Target: a band gap of 1.556 eV for SrCu2O2 (I4_1/amd), within 0.007 eV. The biaxial strain in the (110) plane is varied. Runs use PBEsol in Quantum ESPRESSO 7.5. Runs are available only at 0, +0.5, +1 and +1.5 %.

First run: 0 %, giving 1.703 eV. The first run used the setting at the end of the range, and its value was too high. Only settings on one side remain. The next run uses +0.5 % and gives 1.653 eV. A straight line through the last two runs reaches the target at about +1.47 %. The nearest setting available is +1.5 %. It gives 1.557 eV. This is within the tolerance. The search ends.